**Choosing among crystals of space group P-6m2 that contain oxygen by their band gaps**

Which of 12 crystals of space group P-6m2 that contain oxygen has a band gap of 1.98 eV, within 0.20 eV? The band gap is calculated with G0W0@PBE in VASP, one candidate at a time. The crystal structures were relaxed beforehand with PBEsol. The following table gives the known mean atomic mass for each candidate.

| candidate | mean atomic mass (u) |
|---|---|
| SrCaO2 | 40 |
| SnSiO4 | 35 |
| CaPbO2 | 70 |
| KSrGeO3F | 38 |
| Al2CO | 20 |
| Y2GaInO6 | 46 |
| LaAlO3 | 43 |
| HfSiO4 | 45 |
| LaYO3 | 55 |
| BaCaO2 | 52 |
| KCaCO3F | 23 |
| GaInBi2O6 | 70 |

The choice is guided by earlier results for crystals of space group P-6m2 that contain oxygen, in which a higher mean atomic mass mostly comes with a smaller band gap.

The first candidate is KSrGeO3F, with a band gap of 5.17 eV.

The result is above the target. We therefore turn to a crystal with a higher mean atomic mass, namely CaPbO2 (70 u), and obtain 1.87 eV.

The search is therefore complete after two runs, and this crystal is the answer.